Target: a surface energy of 2.40 J/m², within 0.08 J/m². The candidates are 11 films that contain molybdenum. We run PBE calculations in CP2K, one crystal after another. Earlier calculations give the mean nearest-neighbour distance of each candidate. The table below lists them.

| candidate | crystal structure | film | mean nearest-neighbour distance (Å) |
|---|---|---|---|
| W2MoSi6(001) | C222 | 13.2 Å | 2.5075 |
| Mo2N(10-11) | R-3m | 4.9 Å | 2.0667 |
| TiMoN2(11-20) | P-6m2 | 7.2 Å | 2.0414 |
| TaMoN(100) | P4/nmm | 6.2 Å | 2.0946 |
| W3Mo2Si10(001) | Fmmm | 11.4 Å | 2.5478 |
| CaMoO4(001) | I4_1/a | 8.7 Å | 1.8966 |
| WMo(001) | Imma | 8.9 Å | 2.6772 |
| WMoO4(010) | Cmmm | 14.0 Å | 1.9583 |
| TaNbMo2(110) | Heusler | 9.0 Å | 2.7334 |
| MoSi2(0001) | P6_222 | 13.1 Å | 2.5114 |
| WMo2(010) | Fmmm | 9.0 Å | 2.6791 |

Among films that contain molybdenum, a larger mean nearest-neighbour distance mostly goes with a higher surface energy. This comes from earlier results. It helps us pick the next candidate.

The first candidate is WMo(001). Its surface energy comes out as 3.08 J/m². This is too high. So we pick a crystal with a smaller mean nearest-neighbour distance: W2MoSi6(001), at 2.5075 Å. It gives 2.02 J/m². Drawing a straight line through the last two results gives a mean nearest-neighbour distance of about 2.5683 Å. We pick W3Mo2Si10(001), whose mean nearest-neighbour distance of 2.5478 Å is closest. It gives 2.35 J/m². This crystal matches the target within the tolerance. The search is done.